The question here is which of 10 crystals that contain gallium has a density of 7.6 g/cm³, within 0.2 g/cm³. I calculated the density for one candidate at a time with PET-OMat-S in UPET.

The mean atomic mass of each candidate is already known and is listed below.

```
candidate    structure  mean atomic mass (u)
LaZn2GaAs       P4/nmm                    83
ErScGaAu         F-43m                   120
Li4GaAu2As         R3m                    71
GaAs         NiAs type                    72
ZrNb2Ga9          C2/m                    75
GaPt2Sb         Pmn2_1                   145
Ga2In2BiP3          Cm                    84
AlGa4BN6          P3m1                    33
MgZn2GaInO6         Pm                    40
Al2GaInN4        P-4m2                    37
```

For crystals that contain gallium, earlier results indicate that the density is mostly higher where the mean atomic mass is higher. I chose the candidates accordingly.

A first calculation for GaPt2Sb gave 13.1 g/cm³.

To bring the value down, I chose Li4GaAu2As, whose mean atomic mass is lower at 71 u. Its result was 7.6 g/cm³.

Its value matches the target of 7.6 g/cm³ within the tolerance, so this is the crystal I was looking for.